At which biaxial strain in the (11-20) plane would the density of MgB2 (P6/mmm) come to 2.707 g/cm³, within 0.006 g/cm³? This was determined by r2SCAN calculations in the unnamed code. Only the settings -2.4, -1.6, -0.8 and 0 % were available for the runs.

The search began at 0 %, which gave 2.665 g/cm³.
The run left the value too low. As stretching a crystal usually lowers its density, the setting was moved to -0.8 %, and the result was 2.704 g/cm³.
With the result within the tolerance around the target of 2.707 g/cm³, the search was complete after two runs.